# Search over strain along [001] under uniaxial stress for a chosen uniaxial stress of Ba3SrNi4O8 (Imm2)

Goal: a uniaxial stress of -1.4 GPa for Ba3SrNi4O8 (Imm2), within 0.1 GPa, by adjusting the strain along [001] under uniaxial stress. All runs use PBEsol in GPAW. Runs are possible at -1, -0.5, +0.5 and +1 %, and at no settings outside this list.

Starting at +0.5 %, I get 0.6 GPa.

The value so far is too high. Since more stretching needs more tensile stress, I moved to -1 %, which gave -1.4 GPa. At -1 %, the result is -1.4 GPa, which meets the target. The search took two runs.